## Screening crystals of space group P2/m that contain oxygen by bulk modulus

The question was which of 11 crystals of space group P2/m that contain oxygen reaches a bulk modulus of 270.79 GPa within 5.00 GPa, and we answered it by calculating one candidate at a time with r2SCAN in the unnamed code. Earlier calculations give the mean nearest-neighbour distance of each candidate, listed below.

```
candidate	mean nearest-neighbour distance (Å)
Mg3HgO4	2.155
Si3SnO8	1.806
ZrHf3O8	2.088
SiGeSn2O8	1.876
Si2GeSnO8	1.818
SiSn3O8	1.936
SiGe3O8	1.833
ZrSi3O8	1.813
Mg3ZnO4	2.101
TiSi3O8	1.795
Si3GeO8	1.785
```

Earlier results for crystals of space group P2/m that contain oxygen show that those with a larger mean nearest-neighbour distance mostly have a lower bulk modulus, which guides the choice among these candidates.

The search began with Si3SnO8, with a result of 282.40 GPa. This is too high, so we turned to a crystal with a larger mean nearest-neighbour distance: SiGe3O8, whose mean nearest-neighbour distance is 1.833 Å, gives 265.74 GPa. The last two results, taken on a straight line, call for a mean nearest-neighbour distance near 1.825 Å, and the best match remaining, Si2GeSnO8 with 1.818 Å, gives 270.68 GPa. This is within the tolerance, so the crystal sought has been found after three runs.